## The strain along [001] under uniaxial stress at which Cs2InBiBrCl5 (I4mm) attains a chosen volume per atom

Here the question is at which strain along [001] under uniaxial stress the volume per atom of Cs2InBiBrCl5 (I4mm) comes to 38.51 Å³ (within 0.04 Å³). Calculations with PBE in VASP 6.6.1 provide the answer. Runs are available at -2.25, -1.5, -0.75 and 0 % and at no other settings.

At 0 %, the starting point, the result is 38.97 Å³.

The value so far is too high. Since stretching a crystal usually gives it more volume, the next run moved to -1.5 %, which gave 38.51 Å³. The result falls within the tolerance, so this setting is the one we keep.